For 8 crystals that contain hafnium, r2SCAN calculations in GPAW determine the effective electron mass one crystal at a time until one matches 0.483 mₑ within 0.010 mₑ. Earlier calculations supply these values of the minimum direct gap for the candidates:

| candidate | structure | minimum direct gap (eV) |
|---|---|---|
| Hf3Ge3N8 | P-6 | 2.050 |
| HfSnO4 | Pnc2 | 3.787 |
| Hf2SiGeO8 | Imm2 | 3.128 |
| ZrHfSn2S8 | C2/m | 0.739 |
| HfSnO4 | P4/nbm | 3.763 |
| HfWO5 | I4mm | 1.980 |
| BaHf2PbO6 | Amm2 | 4.404 |
| HfGeO4 | P321 | 4.589 |

The search draws on a trend from earlier results: crystals that contain hafnium with a larger minimum direct gap mostly have a larger effective electron mass.

ZrHfSn2S8 comes first and gives an effective electron mass of 0.252 mₑ.

To raise the value, the next candidate is HfWO5, with a larger minimum direct gap of 1.980 eV. It gives 0.481 mₑ.

This is the crystal the search looks for, so the search stops.